The task is to find the pressure at which ZrMo3Te8 (Pm) has a mean nearest-neighbour distance of 2.8036 Å, to within 0.0006 Å. Calculations with rVV10, run in the unnamed plane-wave code, are used for this. Only the settings 0, 0.5, 1 and 2 GPa can be computed.

We begin at 0.5 GPa, which yields 2.8001 Å. Result so far: too low. Physical basis for the next step: pressure usually brings the atoms closer together. Next setting: 0 GPa, giving 2.8035 Å. The target is reached within the tolerance after two runs, and the search ends here.